Using CP2K with PBE, 11 crystals of four elements are screened one at a time for an effective hole mass of 0.565 mₑ, within 0.060 mₑ. The crystal structures had been relaxed with PBEsol before these calculations. From earlier calculations, the band gap of each candidate is:

```
candidate    structure  band gap (eV)
ScTaPb2O6         Imm2            2.8
LaY5Ta2O14        C2/m            3.6
Sr2CaWO6          Pmmn            2.9
CsLiH2O2            Pm            3.1
ZrHfPb2O6         I4mm            2.2
Li2TaNbO6         Amm2            3.4
Zr2HfTiO8          I-4            3.4
La4Hf3TiO14       R-3m            3.4
Sn2Pb4P2O13       Imm2            0.8
ZrTiNi2Sn2       P-4m2            0.5
Mg4Cd4Se3S5        R3m            1.1
```

Guided by earlier results for crystals of four elements, where a larger band gap mostly came with a larger effective hole mass, the search picks candidates accordingly.

First up is La4Hf3TiO14, at 0.715 mₑ.

That is too high, so a crystal with a smaller band gap is next: CsLiH2O2, with a band gap of 3.1 eV. It gives 1.505 mₑ.

CsLiH2O2 goes against the rule of thumb, showing that band gap does not fully determine the result. Further candidates follow. Next, ZrHfPb2O6, picked for its smaller band gap of 2.2 eV because the last value was too high. It returns 0.545 mₑ.

The crystal meets the requirement, so no further candidates are checked. Total: three runs.